Among 15 crystals of space group C222, we looked for one with an effective hole mass of 0.697 mₑ, allowing 0.020 mₑ, and evaluated the candidates one by one with PBE in VASP 6.6.1.

Earlier calculations give the band gap of each candidate, listed below.

| candidate | band gap (eV) |
|---|---|
| Zn6Te4SeS | 0.949 |
| Al6P5N | 1.144 |
| MgZn3Cd2O6 | 0.545 |
| Ti3Pt3SiGe2 | 0.863 |
| AlGa5As6 | 0.412 |
| AlGa2P3 | 1.641 |
| Mg2ZnCd3Te6 | 1.172 |
| ZrGe3O8 | 2.282 |
| AlGa2As3 | 0.650 |
| Al6Sb4AsP | 0.853 |
| Cd10TeSe8S | 0.496 |
| MgZnCd3Te4Se | 0.875 |
| Zn5Te2SeS2 | 0.958 |
| Ga6P5N | 0.755 |
| Al3SbAs2 | 0.873 |

Earlier results for crystals of space group C222 show that those with a larger band gap mostly have a larger effective hole mass, which guides the choice among these candidates. For MgZn3Cd2O6, the first candidate, the effective hole mass is 0.370 mₑ. The value is below the target, and the next candidate therefore has a larger band gap. For Ga6P5N, with 0.755 eV, the result is 0.196 mₑ. With Ga6P5N the value moved the wrong way, so the band gap is not the only factor at work, and we carried on with the remaining candidates. Since the result is too low, we chose Al6P5N, whose band gap is larger at 1.144 eV, and obtained 0.691 mₑ. This lies within the tolerance around the target of 0.697 mₑ, so this crystal is the one sought, found after three runs.